Finding the pressure that gives MgZn5O6 (R3) a chosen minimum direct gap

We want to find the pressure at which the minimum direct gap of MgZn5O6 (R3) reaches 1.436 eV, within 0.005 eV. To answer this, we run optB88-vdW calculations in SIESTA 5.4.2. Calculations can be run only at the settings 0, 2, 4 and 6 GPa.

We start with 0 GPa and obtain 1.343 eV. Since the first run sat at an extreme setting and gave too low a value, only one direction is left to search. The next run used 2 GPa. It gave 1.372 eV. If we draw a straight line through the last two results, it meets the target near 6.4 GPa. We therefore run at 6 GPa, the closest available setting, and obtain 1.435 eV. The result is within the tolerance of the target value, so no further runs are needed. In total the search took three runs.

To close, the runs are set out below in the sequence in which they were done.

<table>
<tr><th>pressure (GPa)</th><th>minimum direct gap (eV)</th></tr>
<tr><td>0</td><td>1.343</td></tr>
<tr><td>2</td><td>1.372</td></tr>
<tr><td>6</td><td>1.435</td></tr>
</table>